**Finding the biaxial strain in the (001) plane that sets the minimum optical phonon frequency of ThTc2Si2 (I4/mmm)**

For ThTc2Si2 (I4/mmm), the biaxial strain in the (001) plane is adjusted until the minimum optical phonon frequency comes to 90.38 cm⁻¹, within 0.60 cm⁻¹. The minimum optical phonon frequency is calculated with PBEsol in the unnamed plane-wave code. Runs are available only at -1.6, -0.8, 0, +0.8 and +1.6 %.

At +0.8 %, the first run gives 91.51 cm⁻¹.

This is above the target. A second run at +1.6 % is needed to see the trend. It gives 90.03 cm⁻¹.

The search finished after two runs. The last result is within the tolerance.

Interpolation between the runs puts an exact 90.38 cm⁻¹ at about +1.411 %.